### Searching among crystals of space group Cm for a crystal with a chosen effective electron mass

This search looks among 14 crystals of space group Cm for an effective electron mass of 0.61 mₑ within 0.08 mₑ. Each candidate is calculated in turn with LDA in SIESTA. From earlier calculations, minimum direct gap is already known for each candidate:

```
candidate    minimum direct gap (eV)
Y3Sc2In3N8                     1.091
ZnCd3Se4                       0.652
Ga2In2SeS3                     0.841
Zr2TiGeO8                      3.478
AlB2PN2                        1.622
Zn4TeSe2S                      1.079
Ta2PdBr3N3                     0.805
Y3Sc2Al3N8                     1.291
Cd4TeSe2S                      0.455
GaInSeS                        1.255
CaCu2SnSe3S                    0.531
Rb3TaNb2O9                     2.192
Y3Sc2Ga3N8                     1.399
Na2MgSnSe3S                    1.009
```

Among crystals of space group Cm, a larger minimum direct gap has mostly gone with a larger effective electron mass in earlier results, and the choice here follows this. Starting with Na2MgSnSe3S, the calculation gives 0.23 mₑ. Too low. Next is Y3Sc2Ga3N8, whose minimum direct gap of 1.399 eV is larger, with a result of 0.87 mₑ. From the last two results, a straight line points to a minimum direct gap of about 1.241 eV. Closest to that is GaInSeS, with 1.255 eV, which gives 0.20 mₑ. The value lies below the target. A candidate with a larger minimum direct gap is needed. Y3Sc2Al3N8, at 1.291 eV, gives 0.67 mₑ. With this result the crystal that was looked for has been found.